This section determines the biaxial strain in the (001) plane for which MgZnTe2 (P-4m2) attains a mean nearest-neighbour distance of 2.6956 Å, to within 0.0010 Å, using PBEsol calculations in VASP. For this question, the available settings are 0, +1, +2 and +3 %. Runs at any setting in between cannot be made.

The search begins at 0 %, where the result is 2.6802 Å.

So far the value is too low. Since stretching a crystal usually moves its atoms apart, the next setting should lie on the side that corrects this, and +2 % was chosen. It gave 2.6958 Å. This is close enough to the target to end the search, which took two runs in total.